**Volume per atom of ReW2MoTe8 (Pm) as a function of pressure**

We search for the pressure that brings the volume per atom of ReW2MoTe8 (Pm) to 22.9 Å³ within 0.1 Å³, using PBE+D3(BJ) in VASP 6.6.1. The setup permits calculations at 0, 2, 4 and 6 GPa and at no other settings.

The search begins at 6 GPa, which gives 22.4 Å³.

The current result is too low, and pressure lowers the volume per atom. The search therefore tries 2 GPa next and obtains 23.6 Å³.

From the last two runs, a linear estimate gives about 4.3 GPa. The closest setting is 4 GPa, and it gives 22.9 Å³.

The result lies within the tolerance, which ends the search after three runs.